# Which share of Pd replaced by Sn gives the target lattice parameter a in Li2CdPd (Heusler)

Which share of Pd replaced by Sn gives Li2CdPd (Heusler) a lattice parameter a of 6.71 Å, within 0.02 Å? This is found by calculation, with MACE-MPA-0 in MACE 0.3.16. The choice is restricted to 0, 25, 75 and 100 %.

A first run is made at 25 %. It gives 6.40 Å.

That is too low, and one run does not show which way to go. A second run at 0 % gives 6.27 Å.

Drawing a straight line through the last two results puts the target near 85 %. At 75 %, the nearest available, the value is 6.61 Å.

A straight line through the two latest points meets the target at roughly 97 %. Next is 100 %, the nearest available, giving 6.71 Å.

The result is within the tolerance. The search is complete after four runs.